## A search among crystals that contain antimony for a given density

Among 17 crystals that contain antimony, a crystal is sought whose density lies within 0.200 g/cm³ of 4.153 g/cm³. The density is obtained candidate by candidate from SevenNet-0 calculations in SevenNet.

The known values of mean atomic mass for the candidates are collected in the table below.

| candidate | mean atomic mass (u) |
|---|---|
| InB3Sb2P2 (R3m) | 56.59 |
| Ca2TiSbO6 (P4/mmm) | 34.58 |
| ScFeSb2O6 (R3m) | 44.03 |
| Mn2Co4PbSb (P4/mmm) | 84.32 |
| Rb2Al2Sb2O7 (P-3m1) | 44.65 |
| Al5SbAs2P2 (R3m) | 46.85 |
| AlIn2SbAs2 (P3m1) | 88.04 |
| Ga2InSb2P (Imm2) | 88.13 |
| AlGaSbP (Pm) | 62.36 |
| Ca3SbAs (Pm-3m) | 63.38 |
| Sr2Ti2Sb2OF2 (I4/mmm) | 63.17 |
| Li3Sb (Fm-3m) | 35.65 |
| La2ZnNiSb4 (P-4m2) | 111.12 |
| Ga3SbP4 (R3m) | 56.85 |
| Ga2In2SbAs3 (Pm) | 89.45 |
| Al5Sb2As3 (Imm2) | 60.32 |
| K4AgAuBiSb (Cm) | 99.00 |

The choice among the candidates draws on earlier results for crystals that contain antimony, in which those with a higher mean atomic mass mostly also have a higher density.

1. The first candidate is Al5SbAs2P2, whose density comes out as 3.326 g/cm³.
2. The result lies below the target. Accordingly, Ga3SbP4 was selected, whose mean atomic mass of 56.85 u is higher. Its calculation yielded 4.183 g/cm³.

This crystal is therefore the one sought, and the search is concluded after two runs.